Here we search for a maximum gap near the Fermi level of 1.49 eV, within 0.10 eV, among 12 point defects in crystals that contain oxygen. Candidates are calculated one at a time with PW91 in SIESTA 5.4.2.

The table below lists the change in volume per atom for each candidate, taken from earlier calculations.

| candidate | crystal structure | defect | change in volume (%) |
|---|---|---|---|
| ZrTiPb2O6 | Amm2 | 8.33% N | 0.15 |
| BaZr2PbO6 | Pmm2 | 8.33% F | 1.40 |
| Zn2SiO4 | I-42d | In-doped, cell of 28 atoms | 5.33 |
| PdSeO4 | C2/c | 25% Ag | -1.34 |
| CaH2CClO3 | C2/m | Br-doped, cell of 32 atoms | 1.32 |
| HfSiO4 | Cmmm | 12.5% Cl | 12.57 |
| ZnPbO2 | P4/nmm | 12.5% Al, +2% biaxial strain in the (001) plane | -0.09 |
| Na2CaOF2 | P4/mmm | Ag-doped, cell of 24 atoms | -0.12 |
| Ba2ZrTiO6 | Fm-3m | Pb-doped, cell of 40 atoms | -0.41 |
| WMoO6 | P4mm | V-doped, cell of 32 atoms | -0.51 |
| ScNbPb2O6 | Amm2 | 8.33% N | 0.77 |
| AlGaO3 | R3c | 12.5% Si | 0.83 |

Earlier results for point defects in crystals that contain oxygen show that those with a larger change in volume per atom mostly have a larger maximum gap near the Fermi level. We use this to guide the choice.

For PdSeO4 with 25% Ag, our first candidate, the calculation gives 0.90 eV.

That is too low, so the next candidate should have a larger change in volume per atom: AlGaO3 with 12.5% Si, with 0.83 %. It gives 3.16 eV.

A straight line through the last two results puts the target at a change in volume per atom of about -0.77 %. Of the remaining candidates, V-doped WMoO6 (-0.51 %) comes nearest, and it gives 0.24 eV.

The last two results, joined by a straight line, point to a change in volume per atom of about 0.06 %. Among those left, ZrTiPb2O6 with 8.33% N is closest at 0.15 %. It gives 1.50 eV.

This lies within the tolerance of the target, so we have found our crystal.